What pressure brings the volume per atom of Al2GaInN4 (I-4) to 11.505 Å³, within 0.030 Å³? This was settled by calculations with PBE+D3, using CP2K 2026.2. The answer has to be looked for among 0, 2.5, 5, 7.5 and 10 GPa, since runs are possible at these settings only.

First, a run at 0 GPa was made, giving 11.976 Å³. The run so far gave a value that is too high, and pressure lowers the volume per atom. This points towards 2.5 GPa, which was run next and gave 11.810 Å³. A linear estimate from the last two runs puts the target at about 7.1 GPa, so the nearest setting available, 7.5 GPa, was used next. It gave 11.508 Å³. With this result the target of 11.505 Å³ is reached within the tolerance, and the search was ended after three runs.